Selection of a crystal with a given density from crystals that contain nitrogen

The question is which of 15 crystals that contain nitrogen has a density equal to 2.343 g/cm³ to within 0.100 g/cm³. Candidates are calculated one after another with MACE-MPA-0+D3(BJ), using MACE. Known values of mean atomic mass for all candidates:

| candidate | mean atomic mass (u) |
|---|---|
| Al3Ga3P5N (Cm) | 38.25 |
| ScNbBr2N2 (Pmm2) | 54.28 |
| Li7Ag2N3 (R-3m) | 25.53 |
| ScAl2InN4 (Pm) | 33.72 |
| B3PN2 (Amm2) | 15.24 |
| Ga2AsN (Cm) | 57.09 |
| Ga4InN5 (R-3m) | 46.37 |
| Al2In3N5 (I-4m2) | 46.85 |
| Sr3Si6N2O12 (P-3) | 28.32 |
| Y2Sc9GaN12 (C2/m) | 34.18 |
| In8P7N (P3m1) | 71.84 |
| Al4GaInN6 (P3m1) | 31.38 |
| Si2N2O (Imm2) | 20.04 |
| ScAlInN3 (P3m1) | 38.13 |
| SrTiN2 (P4/nmm) | 40.88 |

Selection rule, valid for crystals that contain nitrogen: a higher mean atomic mass mostly indicates a higher density, according to earlier results.

The search begins with Li7Ag2N3, which gives 3.736 g/cm³. Above target. Selecting a lower mean atomic mass: B3PN2, mean atomic mass 15.24 u, result 2.330 g/cm³. The value lies within the tolerance around the target of 2.343 g/cm³, so this crystal is the one sought.